### Choosing the pressure for a desired lattice parameter a in InPd2Ge (C222)

The target is a lattice parameter a of 2.925 Å for InPd2Ge (C222), with a tolerance of 0.006 Å, and the setting to be varied is the pressure. The calculations are done with PET-MAD-S 1.6 in UPET. The calculations are possible at the settings 0, 2.5, 5, 7.5 and 10 GPa and at no others.

The first calculation, at 0 GPa, gives 3.026 Å. So far the value is too high. Since pressure usually shortens the lattice parameters, the next setting should lie on the side that corrects this, and 5 GPa was chosen. It gave 2.953 Å.

The last two runs define a straight line that crosses the target at about 6.9 GPa. Of the available settings, 7.5 GPa is closest, and it yields 2.925 Å. The value now agrees with the target of 2.925 Å within the tolerance, and the search is complete after three runs.